Search over 15 crystals of four elements for a minimum direct gap of 1.63 eV, within 0.20 eV. Method: PBEsol. Program: the unnamed code. One candidate per run. From earlier calculations, the candidates have the following values of mean nearest-neighbour distance.

| candidate | structure | mean nearest-neighbour distance (Å) |
|---|---|---|
| ZrHf2TiO8 | I-4 | 1.9726 |
| HfTiSn2O6 | Pmm2 | 1.9967 |
| YBi2ClO4 | P4/mmm | 2.3798 |
| Ta2ZnCdO7 | Imma | 2.0181 |
| Sr2Ca2Sb2O | Imm2 | 2.7501 |
| Y2ScAlO6 | R3 | 2.0187 |
| LaScAl2O6 | P2_1/c | 1.8376 |
| Sc2Ag2TeSe3 | Fmm2 | 2.5967 |
| MgCd5Te3Se3 | P3m1 | 2.6759 |
| Ge4Sn2Te3Se3 | Cm | 2.7341 |
| RbScSeO | Pmm2 | 2.3388 |
| Cs2NaInF6 | Fm-3m | 2.3282 |
| Sr4GeSnO8 | C2/m | 2.0811 |
| Al2Ga3InAs6 | P31m | 2.4632 |
| AlGa4InAs6 | R3 | 2.4635 |

For crystals of four elements, earlier results indicate that the minimum direct gap is mostly smaller where the mean nearest-neighbour distance is larger. The search uses this to decide which candidate to try.

AlGa4InAs6 is calculated first. It gives 0.31 eV. The result is below the target. Cs2NaInF6 has a smaller mean nearest-neighbour distance (2.3282 Å) and is tried next. It gives 5.57 eV. By a straight line through the two latest results, the target lies near a mean nearest-neighbour distance of 2.4295 Å. Al2Ga3InAs6 is closest among the rest, at 2.4632 Å, and gives 0.41 eV. Linear estimate: a mean nearest-neighbour distance of about 2.4313 Å. Nearest remaining candidate: YBi2ClO4, with 2.3798 Å. Result: 1.55 eV. That matches 1.63 eV. Search done after four runs.